Screening crystals that contain phosphorus for a target volume per atom

Target volume per atom 16.17 Å³, tolerance 0.50 Å³, among 8 crystals that contain phosphorus. Calculations one candidate at a time, PBEsol in VASP.

The table gives the known mean atomic mass of each candidate.

```
candidate       mean atomic mass (u)
LiPS2 (P-3m1)                     26
Fe2PS5 (Imma)                     38
Al2Ga4PN5 (P1)                    36
LiMgPO4 (Pnma)                    18
MoP4 (C2/c)                       44
GaIn2P3 (Cm)                      65
MgAgPO4 (Cmcm)                    32
In2AsP (Cm)                       84
```

For crystals that contain phosphorus, mean atomic mass and volume per atom have mostly risen together in earlier results: a higher mean atomic mass, a larger volume per atom. Candidates are picked accordingly. First run on Al2Ga4PN5: 12.36 Å³. A higher mean atomic mass should raise the result. Candidate MoP4 (44 u) gives 15.93 Å³. This crystal meets the target within tolerance, found after two runs. End of search.